Which of 9 crystals with the Heusler structure that contain palladium has a maximum zone-centre phonon frequency without LO shift of 445.39 cm⁻¹, within 10.00 cm⁻¹? We calculate the maximum zone-centre phonon frequency without LO shift one candidate at a time with LDA in GPAW. Known values of the volume per atom, taken from earlier calculations, are given for all candidates in the table.

| candidate | volume per atom (Å³) |
|---|---|
| LiAl2Pd | 13.486 |
| LiGa2Pd | 13.645 |
| ScGaPd2 | 15.128 |
| ScInPd2 | 16.495 |
| AuHgPd2 | 16.017 |
| LiIn2Pd | 16.634 |
| Li2AgPd | 13.090 |
| HgPd2Sb | 17.256 |
| ScAlPd2 | 15.236 |

Among crystals with the Heusler structure that contain palladium, a larger volume per atom has mostly gone with a lower maximum zone-centre phonon frequency without LO shift in earlier results, and the search uses this as a guide. A first run on LiIn2Pd yields 320.13 cm⁻¹. Since the result falls short, the next pick has a smaller volume per atom: ScGaPd2 at 15.128 Å³, yielding 244.09 cm⁻¹. The rule of thumb fails for ScGaPd2, whose result moved away from the target. Volume per atom is not everything, so we keep going. Since the result falls short, the next pick has a smaller volume per atom: Li2AgPd at 13.090 Å³, yielding 438.97 cm⁻¹. Here the search ends, since this is the crystal that was looked for.